Finding the pressure that gives NiSi (Pnma) the wanted lattice parameter a

To find out at which pressure the lattice parameter a of NiSi (Pnma) equals 5.103 Å within 0.005 Å, a series of r2SCAN runs was made in GPAW. We only have calculations at 0, 3, 6 and 12 GPa, so those are the settings to choose from.

We start at 0 GPa, which gives 5.133 Å. So far the result is too high. We know that pressure usually shortens the lattice parameters, so the search moves to 6 GPa. That run gives 5.078 Å. From the last two runs, a linear estimate gives roughly 3.3 GPa. The next run is at 3 GPa, the nearest available, and gives 5.104 Å. It is within the tolerance, so the search is done after three runs.